Band gap among crystals of space group Pm that contain sulfur

Among 10 crystals of space group Pm that contain sulfur, which one has a band gap of 2.393 eV, within 0.050 eV? Calculations with HSE06@PBE in GPAW check one candidate at a time. Before these calculations, the structures were relaxed with LDA. For every candidate, the mean atomic mass is already available:

| candidate | mean atomic mass (u) |
|---|---|
| Zn5Hg3S8 | 74.1 |
| Zn3BeCd4S8 | 57.0 |
| Zn5CdHg2S8 | 68.6 |
| Zn8Cd2Te3Se4S3 | 77.1 |
| Zn5Cd2HgS8 | 63.0 |
| MgZnCd4S6 | 61.0 |
| Na2H2SO | 16.0 |
| Mg3Cd4HgS8 | 61.2 |
| MgZnCd4Se3S3 | 72.7 |
| Cd8Se7S | 92.8 |

We choose by mean atomic mass. For crystals of space group Pm that contain sulfur, a higher mean atomic mass has mostly gone with a smaller band gap.

First candidate: Cd8Se7S. Result: 1.568 eV. Below the target. The next candidate, Zn5Hg3S8, has a lower mean atomic mass of 74.1 u. It gives 1.903 eV. The value is too low. A lower mean atomic mass should help, so we try Mg3Cd4HgS8 (61.2 u). It gives 2.418 eV. So this is the crystal we wanted. It meets 2.393 eV.